Band gap of crystals that contain germanium: search for a target value

To find which of 9 crystals that contain germanium has a band gap of 4.97 eV within 0.10 eV, candidates are calculated singly with r2SCANh in VASP. Geometries were taken from a prior relaxation with r2SCAN.

The table lists the known mean atomic mass of every candidate.

| candidate | mean atomic mass (u) |
|---|---|
| ZnGeO3 (R3c) | 37 |
| Ti2NiPtGe2 (P-4m2) | 82 |
| CaCu2GeTe4 (I-42m) | 94 |
| Cu2HgGeTe4 (I-42m) | 114 |
| Ge2PbS3 (Immm) | 75 |
| SiGe7 (Pmn2_1) | 67 |
| SiGe (P-6m2) | 50 |
| Be2GeSnAs4 (I-4) | 64 |
| Sc7Ga5Ge6O30 (P1) | 33 |

The choice among crystals that contain germanium is guided by earlier results. Within crystals that contain germanium, a higher mean atomic mass mostly comes with a smaller band gap.

First, Ge2PbS3 is calculated: 0.46 eV.

The result falls short of the target. Sc7Ga5Ge6O30, whose mean atomic mass is lower at 33 u, follows and gives 4.91 eV.

This is the crystal that was looked for, and the search ends.